Runs with SevenNet-l3i5+D3(BJ) in SevenNet are used to find the biaxial strain in the (001) plane at which MgZnO2 (P-4m2) reaches a volume per atom of 11.835 Å³. A deviation of up to 0.010 Å³ is accepted. Runs are possible only at -3, -2, -1 and 0 %.

The search begins with a run at 0 %, which gives 12.042 Å³. So far the result is too high. Since stretching a crystal usually gives it more volume, the next run uses −1 %. The result is 11.986 Å³. By a linear estimate, the target lies at about −3.7 %. The next run is at −3 %, the nearest available setting. It yields 11.838 Å³. This result meets the target. The search stops after three runs.